## Matching a wanted band gap among crystals that contain tin

This report tracks a search among 11 crystals that contain tin for a band gap of 4.787 eV within 0.200 eV, using PBE0 in VASP, one candidate per run. All calculations use structures relaxed with PBE.

The mean atomic mass of each candidate is already known:

<table>
<tr><th>candidate</th><th>structure</th><th>mean atomic mass (u)</th></tr>
<tr><td>SnSiO4</td><td>P2</td><td>35.1</td></tr>
<tr><td>Ca3Ti2SnO9</td><td>Amm2</td><td>31.9</td></tr>
<tr><td>Cs4SnPb3I12</td><td>Pm</td><td>139.7</td></tr>
<tr><td>Cs2CdSnI6</td><td>P4/m</td><td>125.8</td></tr>
<tr><td>ZnSnO2</td><td>P3m1</td><td>54.0</td></tr>
<tr><td>HfTi2SnS8</td><td>C222</td><td>54.1</td></tr>
<tr><td>CsSnPbCl5</td><td>Fmmm</td><td>79.5</td></tr>
<tr><td>Sn2SbBr</td><td>R-3m</td><td>109.8</td></tr>
<tr><td>SiSn3O8</td><td>R-3</td><td>42.7</td></tr>
<tr><td>HgSnPb4Te6</td><td>P-3m1</td><td>159.5</td></tr>
<tr><td>Ge13Sn</td><td>Cm</td><td>75.9</td></tr>
</table>

Earlier results for crystals that contain tin show that those with a higher mean atomic mass mostly have a smaller band gap. This guides the choice.

Run 1, Ge13Sn: 0.271 eV. The value falls short, so we choose a lower mean atomic mass. Ca3Ti2SnO9, with 31.9 u, gives 4.787 eV. The target of 4.787 eV is met, and the search ends with this crystal.